For ZnS (zinc blende), the band gap depends on the biaxial strain in the (111) plane. Using SCAN in GPAW 26.7.0, we search for the biaxial strain in the (111) plane that gives 2.589 eV, within 0.007 eV. Structural relaxation was carried out separately, with r2SCAN, prior to these calculations. Consider only -0.5, 0, +0.5 and +1 %, since runs at any other setting are not possible here.

Start with 0 %. The result is 2.651 eV. The result exceeds the target. With only one run the direction is unknown, so we calculate at -0.5 % as well and obtain 2.666 eV.

The last step went the wrong way. The next run is therefore at +0.5 %, on the other side, and gives 2.588 eV. The result is within the tolerance of the target value, so no further run is needed. The search took three runs. Interpolated between the runs, the setting for exactly 2.589 eV is about +0.492 %.